Screening crystals of space group P6_3/mmc by density

Among 11 crystals of space group P6_3/mmc, we want one with a density of 1.545 g/cm³, give or take 0.300 g/cm³. The calculations use LDA in the unnamed plane-wave code and treat one candidate per run.

Each candidate's mean atomic mass is known in advance. The values are:

\begin{tabular}{lr}
\hline
candidate & mean atomic mass (u) \\
\hline
Ta & 180.95 \\
La & 138.91 \\
Mn & 54.94 \\
MoSe2 & 84.63 \\
BaO & 76.66 \\
Ti3Al & 42.65 \\
Ca & 40.08 \\
InSe & 96.90 \\
MoTe2 & 117.05 \\
Rb & 85.47 \\
MoS2 & 53.36 \\
\hline
\end{tabular}

For crystals of space group P6_3/mmc, earlier results suggest that the density is mostly higher when the mean atomic mass is higher. The choice of candidates follows this trend.

The first candidate is MoS2, and its density comes out as 5.212 g/cm³. The result is above the target. We move to a crystal with a lower mean atomic mass, Ca at 40.08 u, and obtain 1.741 g/cm³. That settles it after two runs: this crystal is the one we were looking for.